The task is to find a biaxial strain in the (001) plane for Mo (bcc). At that biaxial strain in the (001) plane, the c-axis product of resistivity and mean free path should be 5.787 ×10⁻¹⁶ Ω m², within 0.010 ×10⁻¹⁶ Ω m². Calculations with PBEsol in the unnamed code answer this. The settings at which a calculation may be performed are restricted to -1.6, -0.8, +0.8 and +1.6 %.

A first calculation at +0.8 % gives 5.853 ×10⁻¹⁶ Ω m². The value is above the target. The direction is not yet known. A second run at +1.6 % gives 5.904 ×10⁻¹⁶ Ω m². A linear estimate puts the target near −0.24 %. The nearest setting available is −0.8 %. There the result is 5.786 ×10⁻¹⁶ Ω m². The value is close enough to the target. No further runs are needed.

The table shows each run in turn. The first row is the first run made.

<table>
<tr><th>strain (%)</th><th>c-axis product of resistivity and mean free path (×10⁻¹⁶ Ω m²)</th></tr>
<tr><td>0.8</td><td>5.853</td></tr>
<tr><td>1.6</td><td>5.904</td></tr>
<tr><td>−0.8</td><td>5.786</td></tr>
</table>